Search over pressure for a wanted volume per atom of Pd3Pt5Si8 (Pm)

This workflow looks for the pressure that brings the volume per atom of Pd3Pt5Si8 (Pm) to 14.63 Å³, allowing a deviation of 0.02 Å³, and answers the question with PET-OMAD-S calculations in UPET. No runs can be made between the listed settings, which are 0, 1.5, 3 and 4.5 GPa.

A first calculation at 0 GPa yields 14.75 Å³. It is known that pressure lowers the volume per atom. With the value so far too high, the workflow continues on the side this indicates and calculates 3 GPa, which yields 14.51 Å³.

Following a straight line through the previous two runs, the target should lie near 1.5 GPa. The nearest setting that can be used is 1.5 GPa, and it yields 14.63 Å³. The value is close enough to the target, and the workflow ends the search at this point.

The table below lists every run described above, in the order in which it was made.

| pressure (GPa) | volume per atom (Å³) |
|---|---|
| 0 | 14.75 |
| 3 | 14.51 |
| 1.5 | 14.63 |